The task is to find, among 14 point defects in crystals that contain indium, one with a substitution energy of 5.604 eV, within 0.200 eV. Candidates are calculated one by one with PBE in VASP 6.6.1. Below is the change in volume per atom for each candidate, taken from earlier calculations.

```
candidate     crystal structure                      defect  change in volume (%)
GaIn2SbAs2                 P3m1  Hg-doped, cell of 24 atoms                 −0.55
Ga2InN3                      R3  Cd-doped, cell of 24 atoms                  0.27
ScAl2InN4                   I-4  Pb-doped, cell of 32 atoms                  1.58
MgAlInO4                    R3m  Zn-doped, cell of 28 atoms                  0.24
Al2GaInP4                    Pm  Hg-doped, cell of 32 atoms                 −0.25
ScAl2InO6                    R3  Sn-doped, cell of 40 atoms                  3.85
LaIn5Ir                  P4/mmm  Al-doped, cell of 28 atoms                 −0.89
AlInO3                      R32  Cd-doped, cell of 40 atoms                  0.45
Sc2AlGaIn2N6               Pmm2  Hg-doped, cell of 24 atoms                  1.25
GaInSbP                     R3m  Cd-doped, cell of 28 atoms                  0.13
Ga3In3As2P4                P3m1  Se-doped, cell of 36 atoms                  0.72
AlIn3O6                      R3  Zn-doped, cell of 40 atoms                  1.60
In2AsP                    P-4m2  Sb-doped, cell of 32 atoms                  1.36
AlIn2As2P                  P3m1  Cd-doped, cell of 24 atoms                 −0.32
```

Earlier results for point defects in crystals that contain indium show a trend. Those with a larger change in volume per atom mostly have a higher substitution energy. This guides the choice. The search begins with Hg-doped GaIn2SbAs2, whose substitution energy is 0.755 eV. The last result is too low. So a crystal with a larger change in volume per atom is next: Zn-doped AlIn3O6, with 1.60 %. It gives 5.676 eV. That is close enough to 5.604 eV. This crystal is the answer.